Strain along [100] under uniaxial stress required for a target band gap in Sc5In2N7 (Immm)

The target is a band gap of 0.795 eV for Sc5In2N7 (Immm), within 0.007 eV, and the setting to be found is the strain along [100] under uniaxial stress. All runs use PBEsol in SIESTA 5.4.2. Calculations can be run only at the following settings: -2.4, -1.6, -0.8 and 0 %.

The search begins at 0 %. The result is 0.820 eV. The starting setting sat at the edge of what is available, and the value it produced is too high. That leaves only settings on one side. Running -1.6 % next gives 0.738 eV. The straight line through the last two points crosses the target at about -0.49 %. Running at -0.8 %, the closest available setting, gives 0.795 eV. That is within the accepted range of the target, so the search finishes here.